The target is a density of states near the Fermi level of 0.87 states/eV per atom, within 0.02 states/eV per atom, among 9 crystals of space group P4/mmm that contain ruthenium. Each candidate is calculated in turn with PBEsol, using the unnamed plane-wave code.

Known values of mean atomic mass for all candidates are listed below.

```
candidate	mean atomic mass (u)
RuW	142.5
BaCaRu2O6	47.6
NiAgRu2	92.2
TiTa2Ru3	118.8
La2TiRuO6	52.3
TaRhRu2	121.5
Ti3AlRu2	62.1
HfRuPb2O6	79.0
Al3NiRu2	57.0
```

In earlier results for crystals of space group P4/mmm that contain ruthenium, crystals whose mean atomic mass is higher mostly had a higher density of states near the Fermi level. The search follows this rule within the family. The first candidate is BaCaRu2O6, with a density of states near the Fermi level of 0.52 states/eV per atom. The value is below the target. A candidate with a higher mean atomic mass, HfRuPb2O6 at 79.0 u, gives 0.39 states/eV per atom. With HfRuPb2O6, the result moves the wrong way, which shows that mean atomic mass alone does not decide the outcome. With the result too low, TaRhRu2 is chosen for its higher mean atomic mass of 121.5 u. It returns 0.95 states/eV per atom. From a linear estimate the target lies near a mean atomic mass of 115.4 u. Among the candidates left, TiTa2Ru3 at 118.8 u is closest. It returns 0.87 states/eV per atom. With this result, the crystal sought has been found, and the search stops after four runs.